Using LDA in CP2K, we calculate the ionisation energy of one candidate after another from 15 films that contain scandium until one comes within 0.100 eV of 4.610 eV. The crystal structures had been relaxed beforehand with another method, PBEsol. Previous calculations provide the band gap of each candidate, and the table below gathers them together.

| candidate | crystal structure | film | band gap (eV) |
|---|---|---|---|
| Sc2GaN3(001) | I4/mmm | 6.6 Å | 0.9 |
| Sc2O3(0001) | P-3m1 | 16.6 Å | 3.6 |
| Sc2InN3(001) | Immm | 9.6 Å | 0.7 |
| Sc2Si2O7(110) | C2/m | 15.2 Å | 4.0 |
| ScAlGaN3(110) | I4mm | 4.3 Å | 1.3 |
| Sc2Al3InN6(10-10) | P31m | 14.8 Å | 2.1 |
| ScGa2InN4(010) | – | 12 Å, Sc at the surface | 1.0 |
| Y2Sc2InN5(010) | Immm | 9.3 Å | 0.6 |
| Sc2GaInN4(110) | P4/mmm | 4.5 Å | 0.2 |
| La2ScInO6(010) | P2_1/c | 5.7 Å | 2.9 |
| NaSc2AgO4(010) | C2/m | 8.0 Å | 2.6 |
| Sc3Ga2N5(110) | I4/mmm | 8.8 Å | 0.7 |
| ScAlN2(11-20) | P3m1 | 5.0 Å | 1.8 |
| ScN(110) | rock salt | 6.3 Å | 0.8 |
| Sc2Al2InN5(100) | C2/m | 17.6 Å | 0.4 |

Among films that contain scandium, a larger band gap has mostly gone together with a higher ionisation energy in earlier results, and this is used to choose among the candidates.

Starting with Sc2Si2O7(110), we obtain an ionisation energy of 7.560 eV. Since the value exceeds the target, the next candidate should have a smaller band gap. This is ScGa2InN4(010), at 1.0 eV, which yields 3.783 eV. The last two results, taken on a straight line, point to a band gap of about 1.7 eV. We therefore take ScAlN2(11-20), whose band gap of 1.8 eV is nearest, and obtain 4.563 eV. This crystal meets the requirement, and the search is complete.